**Screening films with (110) faces that contain nitrogen for a target ionisation energy**

The 8 films with (110) faces that contain nitrogen are searched for an ionisation energy of 6.540 eV, within 0.100 eV, by calculating one candidate at a time with revTPSS in VASP. Before these calculations, each structure was relaxed with PBE. Values of band gap for the candidates, taken from earlier calculations:

```
candidate,crystal structure,film,band gap (eV)
YSc2AlN4(110),–,"10 Å, Al at the surface",0.44
YSc2InN4(110),–,"10 Å, In at the surface",0.40
LiNO2(110),Imm2,13.9 Å,2.33
YScInN3(110),I4mm,9.5 Å,0.78
YSc2GaN4(110),–,"10 Å, Ga at the surface",0.29
YSc2In2N5(110),I4mm,7.0 Å,0.45
BN(110),zinc blende,7.7 Å,2.51
InN(110),zinc blende,3.6 Å,1.21
```

Among films with (110) faces that contain nitrogen, those with a larger band gap have mostly had a higher ionisation energy in earlier results, and the choice of candidates follows this. For YSc2GaN4(110), the first candidate, the ionisation energy is 4.714 eV. Too low, hence a larger band gap. InN(110), at 1.21 eV, gives 5.432 eV. Since the value is too low, the search moves to a larger band gap: LiNO2(110) (2.33 eV), giving 6.323 eV. Too low. Next is BN(110), whose band gap is larger at 2.51 eV, giving 6.579 eV. With the result inside the tolerance of the target, this crystal is the one sought. The search took four runs.